Using UPET 0.3.1 and PET-OMAD-S, we search for the pressure at which ScB2 (P6/mmm) reaches a shear modulus of 191 GPa within 2 GPa. Calculations are available only at the following settings: 0, 5, 10, 15 and 20 GPa.

To start, we try 0 GPa, which gives 181 GPa. Here the first result is too low, and it came from an extreme setting. That leaves settings on one side only. Taking 10 GPa next, we obtain 205 GPa.

Drawing a straight line through the last two points gives an estimate of about 4.2 GPa. We run the nearest setting, 5 GPa, and get 192 GPa. With this result inside the tolerance, the search ends after three runs.